# Search for the biaxial strain in the (0001) plane that gives MgTe (wurtzite) a target minimum direct gap

At which biaxial strain in the (0001) plane does MgTe (wurtzite) have a minimum direct gap of 3.44 eV? A deviation of up to 0.01 eV is accepted. The search uses G0W0@PBE calculations run in VASP. Each crystal structure was first relaxed with PBE. The present values were calculated afterwards. Only the settings -1, 0, +1 and +2 % are available for runs.

The first run is made at 0 %. It gives 3.56 eV. The result lies above the target. The direction of change is not yet known. A second run follows at -1 %. It gives 3.61 eV.

A linear estimate from the last two runs gives about +2.4 %. The closest setting available is +2 %. The run there gives 3.31 eV. A straight line through the last two runs reaches the target at about +0.7 %. The nearest available setting is +1 %. It gives 3.44 eV. The condition is fulfilled. No further runs are needed.